Target strain normal to the plane of Cu3PTe4 (I-42m) and the corresponding biaxial strain in the (100) plane

The question is at which biaxial strain in the (100) plane the strain normal to the plane of Cu3PTe4 (I-42m) comes to −2.6 %, within 0.2 %. It was answered by calculations with PBEsol using VASP. Calculations can be performed only at the following settings: -2, -1, +1 and +2 %.

A first run was made at −1 % and gave 1.3 %.

The result up to this point was too high. This, together with the fact that a crystal that is stretched in a plane usually gets thinner across it, led to +1 % being calculated next, and −1.2 % was obtained.

A linear estimate from the last two runs places the target near +2.1 %. The run was made at +2 %, the closest setting available, and gave −2.5 %.

This result is within the tolerance, so the search was concluded.

The calculations described above are collected in the table that follows, in the order in which they were made.

\begin{tabular}{lr}
\hline
strain (\%) & normal strain (\%) \\
\hline
-1 & 1.3 \\
1 & -1.2 \\
2 & -2.5 \\
\hline
\end{tabular}